Using r2SCAN+D3(BJ) in VASP 6.6.1, runs on HgCl (I4/mmm) are made at several values of biaxial strain in the (100) plane until the strain normal to the plane comes to -3.737 %, within 0.400 %. No settings other than -2, -1, +1 and +2 % could be computed in this series.

The series began at +1 %, with a result of -1.819 %. It is known that a crystal that is stretched in a plane usually gets thinner across it. As the present value is too high, the search moved to +2 %, which gave -3.552 %. This result falls within the accepted tolerance around the target of -3.737 %. No further setting was tested.